Which of the crystals that contain magnesium reaches the wanted Young's modulus?

Which of 12 crystals that contain magnesium has a Young's modulus of 49.9 GPa, within 3.0 GPa? We calculate the Young's modulus one candidate at a time with PET-OMat-S in UPET. The following table gives the volume per atom of the candidates, taken from earlier calculations.

```
candidate             volume per atom (Å³)
Mg3Cd4HgSe4S4 (P3m1)                 26.95
Mg3HgSe2S2 (Cm)                      25.83
MgGeN2 (I-42d)                       12.08
Mg4N (Pm-3m)                         17.16
NaMgGa2Ge2 (P3m1)                    20.14
MgNiSe2 (Cm)                         22.39
MgNi2Sb (Heusler)                    14.70
MgReS4 (P2/m)                        17.93
Mg2ZnTeSe2 (Immm)                    22.26
Mg3Sn2PbSe6 (C2/m)                   24.85
MgPbTeSe (P3m1)                      37.56
MgZn3Cd2O6 (P3m1)                    13.82
```

We choose candidates using a trend from earlier results for crystals that contain magnesium: where the volume per atom is larger, the Young's modulus is mostly lower.

1. Our first calculation, for MgReS4, yields 110.8 GPa.
2. Too high, so we pick Mg3HgSe2S2, with a larger volume per atom of 25.83 Å³, and get 43.9 GPa.
3. A straight line through the last two results puts the target at a volume per atom of about 25.12 Å³. Of the crystals left, Mg3Sn2PbSe6 comes nearest, with 24.85 Å³. It gives 70.9 GPa.

This search finds no match. Going by the results and the rule that guides the search, the wanted volume per atom lies between 24.85 Å³ and 25.83 Å³. None of the candidates we have not yet tried fall in that window. The best result remains Mg3HgSe2S2's, at 43.9 GPa.